Which of 15 sheets that contain tin has an effective hole mass of 0.398 mₑ, within 0.030 mₑ, is determined by calculating the effective hole mass for one candidate at a time with PBE in VASP.

Values of band gap from earlier calculations are available for all candidates. They are given below.

| candidate | band gap (eV) |
|---|---|
| Ge5Sn3Se5S3 | 0.8 |
| SnI2 | 2.0 |
| SnPb5O6 | 2.2 |
| LaSnSbTe4 | 0.7 |
| Ge2SnSb6Te6Se6 | 0.5 |
| ScSnSbTe4 | 0.6 |
| YSnSbTe4 | 0.6 |
| GeSn2SeS5 | 1.1 |
| Hf2SnSeS5 | 0.8 |
| ZrHfTiSnS8 | 0.8 |
| Sn2Se3S | 0.8 |
| Hf2TiSnS8 | 0.7 |
| Ge6Sn2Se5S3 | 1.1 |
| Ge6SnPbSe5S3 | 1.0 |
| ZrTiSnS6 | 0.5 |

The choice is guided by earlier results for sheets that contain tin, in which a larger band gap mostly came with a larger effective hole mass.

1. The search starts with GeSn2SeS5, which gives 0.444 mₑ.
2. With the result too high, Ge6SnPbSe5S3 is calculated next, as its band gap of 1.0 eV is smaller. The value obtained is 0.392 mₑ.

This is the crystal that was looked for. The search is concluded after two runs.